We look among 13 crystals that contain bismuth for one with a maximum zone-centre phonon frequency without LO shift of 452 cm⁻¹, within 30 cm⁻¹. The maximum zone-centre phonon frequency without LO shift is calculated for one candidate at a time, with PBEsol in the unnamed plane-wave code.

The table lists the volume per atom of each candidate, taken from earlier calculations.

\begin{tabular}{lr}
\hline
candidate & volume per atom (Å³) \\
\hline
LaAl2BiO6 (R32) & 10.8 \\
Bi2TeCl2O (P-4m2) & 24.5 \\
Cd2BiCl (R3m) & 34.0 \\
NaBiS2 (R-3m) & 23.5 \\
ScBi (rock salt) & 26.2 \\
Ti2TaBi (P4/mmm) & 18.4 \\
TaNbBi2 (Imm2) & 22.4 \\
PtBi2 (Pa-3) & 25.3 \\
NbBiO4 (P-1) & 13.5 \\
TaPb2BiO6 (Pmm2) & 16.7 \\
Li4InAg2Bi (R3m) & 18.0 \\
Co2CuBiO4 (C2/m) & 11.2 \\
NiBi (NiAs type) & 18.9 \\
\hline
\end{tabular}

Among crystals that contain bismuth, those with a larger volume per atom mostly have a lower maximum zone-centre phonon frequency without LO shift, according to earlier results. The search uses this trend.

A first calculation, for ScBi, gives 195 cm⁻¹. Since the value is too low, we try NiBi. Its volume per atom of 18.9 Å³ is smaller. The result is 222 cm⁻¹. Since this is too low, a crystal with a smaller volume per atom is taken next: NbBiO4, with a volume per atom of 13.5 Å³, which gives 863 cm⁻¹. A straight line gives about 17.0 Å³ for the volume per atom. Among the remaining crystals, TaPb2BiO6 (16.7 Å³) is nearest. The result is 817 cm⁻¹. Too high, so a crystal with a larger volume per atom is tried: Ti2TaBi, at 18.4 Å³, which gives 238 cm⁻¹. A linear estimate from the last two results points to a volume per atom near 17.8 Å³. The closest remaining candidate is Li4InAg2Bi (18.0 Å³). Its result is 331 cm⁻¹. We report a negative result. Based on the data and the selection rule, the sought crystal should have a volume per atom from 16.7 Å³ to 18.0 Å³. The remaining candidates all lie outside this interval. Li4InAg2Bi came closest, with 331 cm⁻¹.